Target: a volume per atom of 21.59 Å³ for Cu2SiSe3 (Cc), within 0.06 Å³. Setting varied: biaxial strain in the (100) plane. Method: PBEsol in VASP. The data set covers 0, +1.5, +3 and +4.5 % and no other settings.

Run 1 is at 0 %. The result is 20.33 Å³. Because stretching a crystal usually gives it more volume, a value that is too low calls for a move to +3 %. The run with +3 % gives 21.14 Å³.

The last two runs give a linear estimate of about +4.7 %. The next run is at +4.5 %, the nearest available setting. It gives 21.56 Å³. This matches the target of 21.59 Å³ within the tolerance. The search stops after three runs.